# Searching crystals with the antifluorite structure for a given elastic constant C44

This brief searches 10 crystals with the antifluorite structure for one whose elastic constant C44 is 51.04 GPa, to within 2.00 GPa. Each candidate is calculated in turn with LDA, using CP2K 2026.2. For each candidate, the formation energy is already available from earlier calculations.

| candidate | formation energy (eV/atom) |
|---|---|
| K2Te | -1.06 |
| Na2Te | -0.92 |
| Rb2Te | -1.03 |
| Zn2Ge | 0.13 |
| Cd2Ge | 0.14 |
| Ca2Ge | -0.63 |
| Cu2C | 0.94 |
| Ca2Sn | -0.66 |
| Al2Co | -0.30 |
| Al2Ni | -0.45 |

Earlier results indicate that, for crystals with the antifluorite structure, the elastic constant C44 is mostly higher where the formation energy is higher. The choice of candidates follows this pattern.

First in line is Ca2Ge, with a calculated value of 20.61 GPa. Since the value is too low, we turn to Cd2Ge, with a higher formation energy of 0.14 eV/atom. The result is 11.93 GPa. The result for Cd2Ge moved away from the target, against the rule of thumb, so the formation energy does not account for everything. The search goes on. Since the value is too low, we turn to Cu2C, with a higher formation energy of 0.94 eV/atom. The result is 51.97 GPa. After three runs, the answer is Cu2C, whose value of 51.97 GPa agrees with the target of 51.04 GPa.